The task is to find the biaxial strain in the (0001) plane at which AlGaIn2O6 (R3) has a band gap of 2.07 eV. A deviation of 0.01 eV is allowed. Each run is a calculation with PBE, done in Quantum ESPRESSO 7.5. The allowed settings are -3, -2, -1 and 0 %. We cannot run a calculation at any other setting.

We start at 0 %. The result is 1.96 eV. The first run used a setting at one end of the range, and its value is too low. Only settings on one side remain. The next run uses −2 %. It gives 2.15 eV. A straight line through the last two runs reaches the target at about −1.2 %. The nearest setting available is −1 %. It gives 2.07 eV. This value is close enough to the target of 2.07 eV. The search stops here.